**Target degree of spin polarisation near the Fermi level: a search among crystals of three elements**

We are looking among 11 crystals of three elements for one with a degree of spin polarisation near the Fermi level of 99.79 %, give or take 4.00 %. Candidates are calculated one by one with PBEsol+U in VASP. The crystal structures had been relaxed beforehand with PBEsol.

Each candidate's mean atomic mass is known beforehand and is listed here.

| candidate | structure | mean atomic mass (u) |
|---|---|---|
| TiRuO4 | Cmmm | 35.49 |
| HoRu2Ge2 | I4/mmm | 102.47 |
| GdYGe2 | Amm2 | 97.85 |
| BiFeO3 | cubic perovskite | 62.56 |
| KFeF3 | cubic perovskite | 30.39 |
| GdInPt4 | F-43m | 175.40 |
| TaVSe5 | I4mm | 89.54 |
| VFeO4 | Cmmm | 28.46 |
| SrCoO3 | cubic perovskite | 38.91 |
| TiVO4 | I-4m2 | 27.13 |
| SmMn2Si2 | I4/mmm | 63.28 |

Within crystals of three elements, the degree of spin polarisation near the Fermi level is mostly lower when the mean atomic mass is higher, based on earlier results. We lean on that here.

Starting with GdInPt4, we get a degree of spin polarisation near the Fermi level of 6.57 %.

The result is below target, so a lower mean atomic mass is called for. SmMn2Si2 has 63.28 u and comes out at 21.67 %.

Since the value is too low, we try TiVO4, which has a lower mean atomic mass of 27.13 u. Result: 100.00 %.

The search is done, since this crystal is the match. Total: three runs.